Using HSE06@PBE in GPAW, I search for the biaxial strain in the (001) plane that gives Li2TaNbO6 (C2) a band gap of 5.497 eV, with a tolerance of 0.010 eV. Before these calculations, I relaxed the crystal structures with LDA. Runs are possible at -2.25, -1.5, -0.75 and 0 %, and at no settings outside this list.

Starting at −1.5 %, I get 5.561 eV. That is too high, and one run does not tell me which way to go, so I make a second run at 0 %. It gives 5.688 eV.

A linear estimate from the last two runs puts the target near −2.26 %, so I run at −2.25 %, the closest setting available. It gives 5.493 eV. This result is close enough to the target of 5.497 eV, and I end the search after three runs.